The search covers 8 crystals that contain phosphorus, with the aim of finding a density of states near the Fermi level of 0.250 states/eV per atom (tolerance 0.006 states/eV per atom). Candidates were calculated one after another with PW91 in Elk 10.4.9. The structures used in these calculations had previously been relaxed with PBEsol. The candidates and their known values of mean atomic mass are given in the table below.

```
candidate        mean atomic mass (u)
BP (WC type)                       21
BP (rock salt)                     21
Cu2PF (P-4m2)                      44
NbAuP2 (R-3m)                      88
BP (NiAs type)                     21
InP (rock salt)                    73
MoP (WC type)                      63
NbAgP2 (R-3m)                      66
```

For crystals that contain phosphorus, earlier results indicate that the density of states near the Fermi level tends to be higher when the mean atomic mass is higher. This was used to select the next candidate. The search starts with NbAuP2, which gives 0.417 states/eV per atom. Since the value exceeds the target, Cu2PF was taken next because of its lower mean atomic mass of 44 u. The result is 0.251 states/eV per atom. The result matches the target of 0.250 states/eV per atom within the tolerance, so this is the crystal sought.